# Search among crystals of two elements for a target density

Which of 10 crystals of two elements has a density of 5.476 g/cm³, within 0.300 g/cm³? The density is calculated with rSCAN in VASP 6.6.1, one candidate at a time. The candidates and their known mean atomic masses:

| candidate | structure | mean atomic mass (u) |
|---|---|---|
| YB2 | P6/mmm | 36.84 |
| AuPd2 | fluorite | 136.60 |
| GaAs | wurtzite | 72.32 |
| ZrAs | rock salt | 83.07 |
| PdTe | rock salt | 117.01 |
| IrMo | R-3m | 144.09 |
| SnTe | rock salt | 123.16 |
| BeO | wurtzite | 12.51 |
| GeC | rock salt | 42.32 |
| BAs | wurtzite | 42.87 |

The search is guided by earlier results for crystals of two elements, in which a higher mean atomic mass mostly came with a higher density.

The search starts with ZrAs, which gives 6.805 g/cm³. Above target, so the next candidate is BAs, with a lower mean atomic mass of 42.87 u. It gives 5.205 g/cm³. The search ends with this crystal.